# ZrCrCN (R3m): setting the Fermi velocity by biaxial strain in the (0001) plane

The goal is the biaxial strain in the (0001) plane at which ZrCrCN (R3m) has a Fermi velocity of 2.800 ×10⁵ m/s, to within 0.010 ×10⁵ m/s. Runs use PBEsol in VASP 6.6.1. Runs are only possible at the settings -1.5, -1, -0.5 and 0 %.

We start at 0 % and obtain 3.005 ×10⁵ m/s. -0.5 % is tried next and gives 2.941 ×10⁵ m/s. It was the only direction left, because the first run used an extreme setting and its value was too high.

A straight line through the last two runs reaches the target at about -1.60 %. The nearest available setting is -1.5 %, which gives 2.795 ×10⁵ m/s. The result lies within the tolerance, and the search ends after three runs.